Calculations with rev-vdW-DF2 in VASP 6.6.1 are used to determine the number of layers at which GeSe (Pnma) has a band gap of 1.124 eV, within 0.010 eV. Runs can be carried out at 1, 2, 3 and 4 layers, and at no other settings.

For the first run, at 3 layers, the value obtained is 0.886 eV. With the result below the target and no direction yet known, a second run at 4 layers is needed. It gives 0.825 eV. Since the last step moved away from the target, the search turns to the other side, to 2 layers, which gives 0.987 eV. Although the last step went the right way, it fell short, so the next run is made further on at 1 layer. It yields 1.120 eV. This lies within the tolerance, and the search ends.